Among 11 elemental crystals, one with an estimated Vickers hardness of 2.9 GPa, within 0.2 GPa, is sought. Calculations use PET-OMAD-S in UPET, for one candidate at a time.

The bulk modulus of each candidate is known from earlier calculations. The values are listed below.

```
candidate,structure,bulk modulus (GPa)
Sn,R-3,39
Ge,P4_32_12,55
Ge,R-3,58
Ge,Ia-3,60
C,diamond,424
Sn,Cmcm,35
Si,C2/m,81
Si,diamond,88
Sn,diamond,42
Si,Cmcm,78
Si,Ia-3,85
```

The choice follows a trend seen in earlier results for elemental crystals. Those with a higher bulk modulus mostly have a higher estimated Vickers hardness.

1. First comes Si (Ia-3). Its result is 5.9 GPa.
2. The value exceeds the target. A lower bulk modulus is called for. Ge (Ia-3) has 60 GPa and gives 4.6 GPa.
3. Since the result is too high, Ge (P4_32_12) comes next. Its bulk modulus of 55 GPa is lower. The calculation gives 5.3 GPa.
4. The calculation for Ge (P4_32_12) moved away from the target. So the rule based on the bulk modulus does not always hold. The search proceeds. Since the result is too high, Sn (diamond) comes next. Its bulk modulus of 42 GPa is lower. The calculation gives 2.8 GPa.

This meets the target of 2.9 GPa, so the search ends here.